Search among 11 crystals of space group P4/mmm for one with an effective electron mass of 0.48 mₑ, with a tolerance of 0.02 mₑ. The effective electron mass of each candidate is calculated in turn, with WC in SIESTA.

Band gaps for each candidate, from earlier calculations:

| candidate | band gap (eV) |
|---|---|
| Ba2ZrHfO6 | 3.2 |
| BaSrF4 | 6.7 |
| Ba2TiPbO6 | 0.4 |
| Ba2ZrPbO6 | 1.1 |
| HfTiPb2O6 | 1.7 |
| NaSn2BiO6 | 1.1 |
| KLaSn2O6 | 0.9 |
| NaHf2BiO6 | 1.9 |
| NaZr2BiO6 | 1.8 |
| NaTi2BiO6 | 1.9 |
| CsPbBr2Cl | 1.5 |

For crystals of space group P4/mmm, past results show a larger band gap usually together with a larger effective electron mass. Candidates are picked accordingly. KLaSn2O6 is calculated first and gives 0.17 mₑ. With the value too low, Ba2ZrHfO6 comes next for its larger band gap of 3.2 eV, and it gives 0.48 mₑ. That matches the target within tolerance, and the search ends with this crystal.